This entry searches 10 crystals of four elements for one with a minimum direct gap of 1.02 eV, allowing 0.03 eV. I calculate candidates in turn with r2SCAN, using the unnamed plane-wave code. The crystal structures had been relaxed with rVV10 before these calculations. Here is the mean atomic mass of each candidate, known beforehand.

| candidate | mean atomic mass (u) |
|---|---|
| Ge3SnTeSe3 (Pm) | 88 |
| InGe2SbTe5 (P3m1) | 113 |
| AlB2SbN2 (Cm) | 33 |
| Ge7SnSe7S (Pm) | 76 |
| Ge2BiSbTe5 (P3m1) | 124 |
| HfPtSe2S2 (P2/m) | 99 |
| ScInGeS4 (R3m) | 52 |
| ZnSnTeSe (R3m) | 98 |
| GeBiSb3Te7 (P3m1) | 128 |
| GeSnSb4Se8 (R-3m) | 94 |

The choice is guided by earlier results for crystals of four elements. In these, crystals with a higher mean atomic mass mostly have a smaller minimum direct gap. First candidate: InGe2SbTe5, with a minimum direct gap of 0.70 eV. Below target. The next choice is Ge3SnTeSe3, with a lower mean atomic mass of 88 u, giving 0.91 eV. The last two results, on a straight line, call for a mean atomic mass near 75 u. Ge7SnSe7S comes closest with 76 u and gives 1.03 eV. This is the crystal that was looked for, so the search ends here.